Which of 8 crystals of space group Pa-3 has a volume per atom of 20.971 Å³, within 0.300 Å³, is determined with revTPSS in VASP, the volume per atom being calculated for one candidate at a time.

For every candidate, the mean atomic mass is already available, as listed below.

```
candidate  mean atomic mass (u)
PdSe2                        88
PdS2                         57
PdTe2                       121
LiSb2                        83
SnP2                         60
P2C                          25
SiP2                         30
AuSb2                       147
```

Earlier results for crystals of space group Pa-3 indicate that a higher mean atomic mass mostly comes with a larger volume per atom, and the candidates are chosen with this in mind.

1. For LiSb2, taken first, the volume per atom is found to be 23.245 Å³.
2. Too high a value is obtained, so the search moves to a lower mean atomic mass. For PdS2, with 57 u, the result is 17.160 Å³.
3. With a straight line through the last two results, the target is placed at a mean atomic mass of about 73 u. Of the candidates left, SnP2 is nearest, at 60 u, and the result is 20.937 Å³.

With this result, the search is concluded. This crystal meets the target.